# Finding a target formation energy among crystals that contain niobium

This search goes through 10 crystals that contain niobium, calculating the formation energy of each in turn with rVV10 in VASP, until one reaches -0.239 eV/atom within 0.050 eV/atom. Each candidate's mean nearest-neighbour distance, known from earlier calculations, is shown in the table.

```
candidate            mean nearest-neighbour distance (Å)
Nb3Co3Si2Ge (P-6)                                 2.4690
NbRu (CsCl type)                                  2.7692
NbTeSe (P-3m1)                                    2.7284
Zr2TaNbN4 (Pmm2)                                  2.2509
Hf2TaNbN4 (Pmm2)                                  2.2489
TiNb2SnSe4S4 (C2/m)                               2.5690
NbWSe3S (Pmm2)                                    2.5432
NbMoTe4 (P2_1/m)                                  2.8102
NbWTe2S2 (P3m1)                                   2.5899
ZrHfNb2N4 (P3m1)                                  2.2551
```

Among crystals that contain niobium, earlier results show that a larger mean nearest-neighbour distance mostly goes with a higher formation energy, and the choice follows this. The first candidate is TiNb2SnSe4S4, and its formation energy comes out as -0.837 eV/atom. Too low. Turning to a larger mean nearest-neighbour distance, the next candidate is NbMoTe4 (2.8102 Å), which gives -0.258 eV/atom. This is the crystal that was looked for. It meets -0.239 eV/atom, and the search needed two runs.